We search 10 crystals that contain indium for a band gap of 0.45 eV, within 0.06 eV, calculating one candidate after another with PW91 in FLEUR. The crystal structures were relaxed beforehand with PBE, a different method from the one used here. The mean atomic mass of each candidate is already known and listed here.

| candidate | structure | mean atomic mass (u) |
|---|---|---|
| GaInAs2 | P-4m2 | 83.6 |
| NaSrInHg | P4/nmm | 106.5 |
| Sc3InN4 | Pm-3m | 38.2 |
| Y2GaInN4 | P-42m | 52.3 |
| Al3Ga3In2N8 | P-4 | 39.5 |
| GaInCu2O4 | P-3m1 | 47.0 |
| GaInAs2 | P3m1 | 83.6 |
| InCuPt2 | P4/mmm | 142.1 |
| KNaInHg | P4/nmm | 94.4 |
| Sc2Al3In3N8 | Cmm2 | 39.2 |

Among crystals that contain indium, a higher mean atomic mass has mostly gone with a smaller band gap in earlier results. That guides which candidate we try.

The first candidate is Al3Ga3In2N8, and its band gap comes out as 1.64 eV. That is too high, so the next pick has a higher mean atomic mass: NaSrInHg, at 106.5 u. It gives 0.00 eV. The result falls short, so we pick GaInAs2 (P-4m2), whose mean atomic mass is lower at 83.6 u. We get 0.00 eV. Since that is too low, we choose Y2GaInN4, with a lower mean atomic mass of 52.3 u, and obtain 0.46 eV. So this crystal is the one we were looking for.